The task is to determine the biaxial strain in the (0001) plane that brings the volume per atom of GaAlAs2 (P3m1) to 22.56 Å³ ± 0.04 Å³, by calculations with GFN1-xTB in tblite 0.8.0. No setting other than -2.4, -1.6, -0.8 and 0 % is available for a run.

At −1.6 %, the starting point, the result is 22.27 Å³.

The value so far is too low. Since stretching a crystal usually gives it more volume, the next setting is −0.8 %. It gives 22.54 Å³.

This is within the tolerance, and the search ends.